The question was which of 17 films with (11-20) faces had an electron affinity of 3.49 eV, within 0.10 eV. We calculated the electron affinity one candidate at a time, with PBEsol in GPAW.

The band gap of every candidate was already known from earlier calculations. Here they are.

| candidate | crystal structure | film | band gap (eV) |
|---|---|---|---|
| MgZnTe2(11-20) | P3m1 | 4.4 Å | 2.829 |
| LaAgF4(11-20) | R-3m | 6.2 Å | 2.679 |
| Al2Ga2InAs5(11-20) | R3m | 6.1 Å | 0.238 |
| InAgS2(11-20) | P3m1 | 4.1 Å | 1.940 |
| Ge(11-20) | R-3 | 7.4 Å, H-capped | 1.039 |
| Y2O3(11-20) | P-3m1 | 3.6 Å | 2.857 |
| MgZn2CdO4(11-20) | P3m1 | 8.3 Å | 1.298 |
| Cs2HF(11-20) | R-3m | 8.6 Å | 2.395 |
| AlBAsN(11-20) | R3m | 4.9 Å | 0.305 |
| SiGe3(11-20) | P3m1 | 5.9 Å, H-capped | 1.935 |
| Na2HCl(11-20) | R-3m | 5.6 Å | 3.018 |
| Cd2HgSeS2(11-20) | P3m1 | 8.4 Å | 1.198 |
| MgTe(11-20) | wurtzite | 20.5 Å | 2.523 |
| Al2InB3N6(11-20) | – | 9 Å, In at the surface | 0.848 |
| YScAlN3(11-20) | P3m1 | 9.5 Å | 0.912 |
| LiInTe2(11-20) | P3m1 | 11.3 Å | 0.926 |
| AlInO3(11-20) | R3m | 11.4 Å | 1.683 |

Earlier results for films with (11-20) faces showed a pattern. Those with a larger band gap mostly had a smaller electron affinity. This guided the choice.

The first candidate was AlBAsN(11-20). Its electron affinity came out as 4.58 eV. That was too high. So a crystal with a larger band gap came next: Ge(11-20), with 1.039 eV. It gave 3.53 eV. With 3.53 eV, Ge(11-20) was close enough to 3.49 eV. The search used two runs.